## Selection from crystals of space group Cmcm by minimum direct gap

It was to be found which of 15 crystals of space group Cmcm reaches a minimum direct gap of 2.810 eV, within 0.300 eV. For this, the candidates were calculated one at a time with PBE0@PBE, using GPAW 26.7.0. All structures used here had first been relaxed with r2SCAN. The candidates are listed below together with their mean atomic mass, known from before.

```
candidate  mean atomic mass (u)
MgHf2O5                      58
InI                         121
WO3                          58
BiPO4                        51
Al2SiO5                      20
Si3Ge                        39
Ga2O3                        37
BiPSe4                       93
Y2HfO5                       55
CsNaCl2                      57
ZrAl2O5                      28
K2SeOF4                      31
BiPS4                        61
CaSO4                        23
MgSO4                        20
```

Earlier results for crystals of space group Cmcm show that those with a higher mean atomic mass mostly have a smaller minimum direct gap, and this was used to guide the choice of candidates.

The first calculation was done for WO3 and gave a minimum direct gap of 3.708 eV. To bring the result down, BiPS4 was taken next, as its mean atomic mass of 61 u is higher. It gave 2.962 eV. This lies within the tolerance, and the search was stopped after two runs, with this crystal as the result.